Using VASP 6.6.1 with PBEsol, we determined which thickness of a film with (11-20) faces brings the electron affinity of GaIn3N4 (R3m) to 4.764 eV, allowing a deviation of 0.020 eV. Runs are available at 3.4, 5.2, 6.9 and 8.6 Å and at no other settings.

At 6.9 Å, the calculated value is 4.654 eV. The value is too low. A further run at 5.2 Å was needed to determine the direction of the trend, and gives 4.608 eV. The previous step increased the deviation from the target. The next setting, 8.6 Å, lies on the opposite side and gives 4.754 eV. With the target of 4.764 eV now matched within the tolerance, the search ends after three runs.